Goal: the shear strain between [001] and [100] where InTlS2 (I4/mcm)'s mean nearest-neighbour distance comes to 2.7104 Å, within 0.0004 Å. Calculations are done with r2SCAN in the unnamed plane-wave code. The choice of setting is limited to 0, +1.5, +3 and +4.5 %.

Start at 0 %. The result is 2.7114 Å. The first value was too high, and it came from an end setting. Only one direction is open. The next run uses +3 % and gives 2.6999 Å. One result at 0 % and one at +3 % lie on either side of the target. So we run at +1.5 %. The result is 2.7105 Å. This is within the tolerance of the target value. We stop here after three runs. To hit 2.7104 Å exactly, interpolation suggests a setting of about +1.51 %.